Among 10 crystals that contain niobium, a crystal with a formation energy of -0.73 eV/atom, within 0.10 eV/atom, was sought. Candidates were calculated one after another with r2SCAN in VASP 6.6.1. Values of the volume per atom, taken from earlier calculations, were available for all candidates and are listed below.

| candidate | volume per atom (Å³) |
|---|---|
| NbMo3 (P4/mmm) | 16.282 |
| Nb3VSiC3 (P3m1) | 11.982 |
| Hf2TiNbO8 (Cmm2) | 11.848 |
| Nb4CN3 (Pm-3m) | 10.856 |
| Sc2TaNbO8 (Immm) | 11.933 |
| HfNb2CN2 (P-3m1) | 11.414 |
| ZrNb5C6 (C2/m) | 11.514 |
| Nb3AsP2 (C2) | 16.462 |
| TiNbGe2 (Cmmm) | 16.401 |
| TaNb2N3 (I4/mmm) | 10.763 |

Earlier results for crystals that contain niobium had shown that those with a larger volume per atom mostly had a higher formation energy. This guided the choice of candidates.

1. The first candidate was TaNb2N3, with a formation energy of -1.11 eV/atom.
2. A result that low called for a larger volume per atom. The next candidate, ZrNb5C6, with a volume per atom of 11.514 Å³, gave -0.77 eV/atom.

The target was met by ZrNb5C6, at -0.77 eV/atom, after two runs.